## Finding a crystal with a given longitudinal speed of sound among crystals that contain zinc

Which of 13 crystals that contain zinc has a longitudinal speed of sound of 4.12 km/s, within 0.07 km/s? The longitudinal speed of sound is calculated for one candidate at a time with PET-OMat-S+D3(BJ) in UPET. Earlier calculations give the volume per atom of each candidate, as listed below.

<table>
<tr><th>candidate</th><th>structure</th><th>volume per atom (Å³)</th></tr>
<tr><td>Zn3HgSeS3</td><td>R3m</td><td>21.720</td></tr>
<tr><td>MgZnSi2As4</td><td>I-4</td><td>22.303</td></tr>
<tr><td>Zn2Hg3Te4Se</td><td>Cm</td><td>30.977</td></tr>
<tr><td>ZnCd2Te3</td><td>I-4m2</td><td>32.423</td></tr>
<tr><td>MgZn3Be2Se6</td><td>P31m</td><td>20.979</td></tr>
<tr><td>ZnAlSbTe</td><td>R3m</td><td>28.657</td></tr>
<tr><td>Zn6Te2Se3S</td><td>P3m1</td><td>23.944</td></tr>
<tr><td>Zn2TeSe</td><td>I-42d</td><td>25.321</td></tr>
<tr><td>Zn3Cd8HgSe10S2</td><td>P1</td><td>26.582</td></tr>
<tr><td>ZnHg2Te3</td><td>I-4m2</td><td>32.709</td></tr>
<tr><td>Zn3HgSe4</td><td>Cm</td><td>24.279</td></tr>
<tr><td>Zn4Te3Se</td><td>P3m1</td><td>26.826</td></tr>
<tr><td>Zn8Te7Se</td><td>Pmm2</td><td>27.477</td></tr>
</table>

Among crystals that contain zinc, a larger volume per atom mostly goes with a lower longitudinal speed of sound, as earlier results show. We use this to choose among the candidates.

1. We start with Zn3HgSeS3, which gives 4.29 km/s.
2. To lower the result, we choose a larger volume per atom. The candidate MgZnSi2As4 (22.303 Å³) gives 5.27 km/s.
3. Against the expected tendency, MgZnSi2As4 moved the result away from the target. The volume per atom alone does not determine the outcome. The search goes on. To lower the result, we choose a larger volume per atom. The candidate ZnAlSbTe (28.657 Å³) gives 4.13 km/s.

This result is within the tolerance, so this is the crystal being sought.